I looked for the strain along [11-20] under uniaxial stress at which the density of ZnSnO3 (R3c) hits 6.780 g/cm³ (tolerance 0.005 g/cm³), using PBEsol in VASP 6.6.1. Runs are only available at -2, -1, 0, +1 and +2 %.

I started at 0 % and got 6.812 g/cm³. Stretching a crystal usually lowers its density. With the current value too high, that points to +1 %, and the run there gives 6.789 g/cm³. That moved the right way but too little. At +2 % I get 6.766 g/cm³. The target of 6.780 g/cm³ lies between the results for +1 % and +2 %, which are adjacent settings, yet neither is within the tolerance. +1 % comes closest at 6.789 g/cm³. Linear interpolation puts the crossing near +1.4 %.